Finding the share of Te replaced by Se that gives Mg3ZnTe4 (Cmmm) a chosen volume per atom

The question is which share of Te replaced by Se brings the volume per atom of Mg3ZnTe4 (Cmmm) to 20.73 Å³, within 0.30 Å³. Calculations with PBEsol in VASP answer it. Runs are possible only at 0, 12.5, 50, 75 and 100 %.

First setting: 12.5 %. Result: 25.10 Å³.

The value is too high, and one run gives no direction. So the next run is at 50 %. It gives 22.65 Å³.

A straight line through the last two runs reaches the target near 79 %. The nearest available setting is 75 %. It gives 21.32 Å³.

The direction was right, the step too short. So the search continues to 100 %. The result is 19.78 Å³.

No available setting hits 20.73 Å³ within the tolerance. The target lies between the results for 75 % and 100 %. The closest is 75 %, with 21.32 Å³. Interpolating linearly between 75 % and 100 % gives about 85 %.